### Selection of a crystal with a given minimum direct gap from crystals of space group I-4m2

The question is which of 13 crystals of space group I-4m2 has a minimum direct gap equal to 0.808 eV to within 0.100 eV. Candidates are calculated one after another with LAK, using VASP. Table: formation energy of each candidate, taken from earlier calculations.

| candidate | formation energy (eV/atom) |
|---|---|
| Al5As4P | −0.62 |
| Si5Sn | 0.12 |
| Ga2InB2N5 | −0.34 |
| HfTiSi2O8 | −3.32 |
| Si3Ge5Sn2 | 0.10 |
| Zn3SeS2 | −1.04 |
| Al5AsP4 | −0.72 |
| In5As4P | −0.45 |
| ScNbSi2O8 | −3.21 |
| Si9Sn | 0.08 |
| Ga5AsP4 | −0.56 |
| Ga5As4P | −0.50 |
| HfTiS4 | −1.54 |

Among crystals of space group I-4m2, a higher formation energy has mostly gone with a smaller minimum direct gap in earlier results. The next candidate is chosen on this basis.

The search begins with Al5As4P, which gives 2.292 eV. To lower the result, Si5Sn is chosen, whose formation energy is higher (0.12 eV/atom). Its value is 0.800 eV. The result agrees with the target of 0.808 eV within the tolerance. This crystal is therefore the one sought, found after two runs.